Which strain along [0001] under uniaxial stress gives the target volume per atom for Cd2SiGeO6 (R3)

The question was at which strain along [0001] under uniaxial stress the volume per atom of Cd2SiGeO6 (R3) reached 11.19 Å³, within 0.01 Å³. I answered it with calculations using PBEsol in CP2K 2026.2. Runs were possible at 0, +0.8, +1.6 and +2.4 % and at no other settings.

The starting point was 0 %, and the run there gave 11.10 Å³. With the result too low, I used the fact that stretching a crystal usually gives it more volume to pick the side of the next step. +1.6 % gave 11.21 Å³. Since the target fell between the values at 0 % and +1.6 %, I tried +0.8 %, which lies in between. That gave 11.15 Å³. I stopped once it was clear that no setting would work. +0.8 % and +1.6 % are neighbours, and their results enclosed 11.19 Å³, but neither came within the tolerance. A straight line through the two results crosses the target at about +1.33 %. The closest actual result was 11.21 Å³, for +1.6 %.